**Searching among crystals of the WC type for a chosen volume per atom**

We now ask which of 12 crystals of the WC type has a volume per atom of 18.32 Å³, within 0.80 Å³. The volume per atom is calculated with PBE in VASP 6.6.1, one candidate at a time. Each candidate comes with a known mean atomic mass, listed here.

| candidate | mean atomic mass (u) |
|---|---|
| RbHg | 143 |
| HfW | 181 |
| TiTa | 114 |
| NdMo | 120 |
| ZrC | 52 |
| GaO | 43 |
| TiC | 30 |
| AgP | 69 |
| CuW | 124 |
| YN | 51 |
| MgI | 76 |
| HfC | 95 |

In earlier results for crystals of the WC type, crystals whose mean atomic mass is higher mostly have a volume per atom that is larger. This gives us a reasonable order in which to try the candidates.

1. The first candidate is HfC, and its volume per atom comes out as 13.16 Å³.
2. This is too low, so we turn to a crystal with a higher mean atomic mass: TiTa, whose mean atomic mass is 114 u. It gives 18.03 Å³.

Since this falls within the tolerance, this crystal is the answer, found after two runs.